For a set of 10 crystals that contain aluminium, the task is to find one with a shear modulus of 26.87 GPa, within 2.00 GPa. Candidates are calculated one by one with PBEsol in VASP. The table below lists the formation energy of every candidate, taken from earlier calculations.

```
candidate   structure  formation energy (eV/atom)
ScAl2InN4       P-42m                      -1.117
Mg2AlCuS4       I-42m                      -1.112
Al4Sb2AsP       I-42m                      -0.258
Al3In2P5         Imm2                      -0.420
Ba2TaAlO6      P4/mmm                      -3.064
Sc5AlN6           R32                      -1.817
Al2InSb2As      I-4m2                      -0.156
GaAlAs2         I-42d                      -0.372
Mg2AlGa3O8       R-3m                      -2.455
ScAlP2         P4/mmm                      -0.861
```

The choice was guided by earlier results for crystals that contain aluminium, among which those with a higher formation energy mostly have a lower shear modulus.

For the first candidate, Al3In2P5, the result is 39.87 GPa. Too high, so a crystal with a higher formation energy is tried: Al2InSb2As, at -0.156 eV/atom, which gives 27.43 GPa. This crystal meets the target within the tolerance, which ended the search after two runs.